Search over biaxial strain in the (001) plane for Na2CrInO4 (C2/m): the volume per atom should come to 11.62 Å³ within 0.03 Å³. Calculations: PBE, VASP 6.6.1. Calculations can be done at -1.5, -0.75, 0, +0.75 and +1.5 % only.

The first run, at 0 %, gives 11.75 Å³. So far the result is too high. Because stretching a crystal usually gives it more volume, the search moves to −0.75 %. The result there is 11.62 Å³. This meets the target within the tolerance, and no further runs are needed.